# Selection among crystals of two elements by band gap

The aim is to identify which of 11 crystals of two elements has a band gap of 9.33 eV, within 0.10 eV. The band gap is calculated for one candidate at a time, using PBE+D3(BJ) in Quantum ESPRESSO 7.5. Prior to these calculations, all structures were relaxed with r2SCAN.

The mean atomic mass is already known for each candidate and is listed in the following table.

```
candidate           mean atomic mass (u)
LiF (rock salt)                     13.0
AlN (zinc blende)                   20.5
MgS (rock salt)                     28.2
Cd3As2 (Pn-3m)                      97.4
B6P (R-3m)                          13.7
CdP2 (Pa-3)                         58.1
GaAs (zinc blende)                  72.3
Bi2O3 (P4_2/mcm)                    93.2
InN (zinc blende)                   64.4
K3Sb (P6_3/mmc)                     59.8
InAs (zinc blende)                  94.9
```

For crystals of two elements, previous results indicate that the band gap is mostly smaller where the mean atomic mass is higher. The next candidate is chosen on this basis.

For CdP2, the first crystal considered, the calculation gives 0.00 eV. Being below the target, this result points to a crystal with a lower mean atomic mass. LiF, whose mean atomic mass is 13.0 u, gives 9.32 eV. This crystal meets the criterion, and no further candidates need to be examined.